### Which value of the biaxial strain in the (001) plane brings MgZnCdO3 (Cmc2_1) to the wanted mean nearest-neighbour distance

To see where the mean nearest-neighbour distance of MgZnCdO3 (Cmc2_1) comes to 1.997 Å within 0.002 Å, I varied the biaxial strain in the (001) plane and calculated each case with r2SCAN in VASP. Of all the settings, only -3, -1.5, 0, +1.5 and +3 % are open to me for runs.

My first run, at 0 %, gave 2.007 Å.

The value so far was too high. Since stretching a crystal usually moves its atoms apart, I knew which side to go to, and the next run at -3 % gave 1.987 Å.

The last two runs, joined by a straight line, point to about -1.5 %. I went with -1.5 %, the closest I could do, which gave 1.997 Å.

Close enough to the target, so I stopped here.